# Finding the biaxial strain in the (001) plane that gives NbAlPb2O6 (Pmm2) a chosen in-plane stress

Using UPET with PET-MAD-S 1.6, we search for the biaxial strain in the (001) plane at which NbAlPb2O6 (Pmm2) reaches an in-plane stress of −3.51 GPa, within 0.40 GPa. Calculations are available only at the following settings: -1.5, -0.75, +0.75 and +1.5 %.

We start at −0.75 % and obtain −1.97 GPa. The value so far is too high. Since more stretching needs more tensile stress, the next setting should lie on the side this indicates, so we try −1.5 %. It gives −3.43 GPa. This is within the tolerance of the target, so the search ends here.